For Ti4TaC5 (R-3m), the strain along [0001] under uniaxial stress is changed until the mean nearest-neighbour distance is 2.1829 Å, within 0.0009 Å. All runs are done with PET-MAD-S 1.6 in UPET. Only the values -1.5, 0, +1.5 and +3 % can be sampled in the calculations.

The starting point is +3 %. It gives 2.1894 Å. The value so far is too high. We know that stretching a crystal usually moves its atoms apart. The next run therefore used 0 %. It gave 2.1772 Å.

The last two runs, joined by a straight line, point to about +1.4 %. At +1.5 %, the nearest available setting, the result is 2.1830 Å. The value is within the tolerance. No further runs are needed. The search took three runs.